Strain along [010] under uniaxial stress required for a target density in PbZrO3 (Amm2)

Calculations with PET-OMat-S in UPET 0.3.1 determine the strain along [010] under uniaxial stress at which the density of PbZrO3 (Amm2) comes to 7.696 g/cm³, within 0.004 g/cm³. The available settings are limited to -1.5, -0.75, 0, +0.75 and +1.5 %.

The search starts at 0 %, which gives 7.674 g/cm³. So far the value was too low. The next setting, −0.75 %, lies on the side indicated by the fact that stretching a crystal usually lowers its density. Its result was 7.694 g/cm³. This meets the target of 7.696 g/cm³ within the tolerance, and the search stops after two runs.